You want to know what strain along [001] under uniaxial stress brings the mean nearest-neighbour distance of Sr2PtS2O2 (Imm2) to 2.283 Å, give or take 0.001 Å. I find out with PBE in VASP. I can run the calculations at -1, -0.5, 0, +0.5 and +1 % and at no other settings.

My first run is at +1 %. It gives 2.291 Å. At this point the result is too high, and stretching a crystal usually moves its atoms apart. That points to 0 %, and the run there gives 2.283 Å. This lies within the tolerance, so I stop the search.